## Searching crystals that contain tungsten for a wanted transverse speed of sound

Among 12 crystals that contain tungsten, which one reaches a transverse speed of sound of 2.851 km/s, within 0.080 km/s? We calculate the transverse speed of sound with LDA in Quantum ESPRESSO 7.5, candidate by candidate. The following table lists the mean nearest-neighbour distance of the candidates. All values come from earlier calculations.

| candidate | structure | mean nearest-neighbour distance (Å) |
|---|---|---|
| WO3 | P6/mmm | 1.89 |
| Ta2PtW | P4/mmm | 2.76 |
| WO3 | P4/nmm | 1.83 |
| PtWMo2 | P4/mmm | 2.75 |
| WN | WC type | 2.17 |
| Zn4WO7 | F-43m | 1.90 |
| WMoN2 | Pmm2 | 2.15 |
| WO3 | ReO3 type | 1.89 |
| Ti2PtW | P4/mmm | 2.68 |
| CrWMo2N4 | P-3m1 | 2.10 |
| WP | WC type | 2.43 |
| RuWSi | half-Heusler | 2.48 |

Among crystals that contain tungsten, a larger mean nearest-neighbour distance mostly goes with a lower transverse speed of sound. Earlier results show this. It guides which candidate to try next.

First candidate: Ta2PtW, with a transverse speed of sound of 2.149 km/s.

We are below the target. We pick a crystal with a smaller mean nearest-neighbour distance. That is RuWSi, with 2.48 Å, and it gives 2.819 km/s.

This is the crystal we were looking for. Its result matches the target, 2.851 km/s.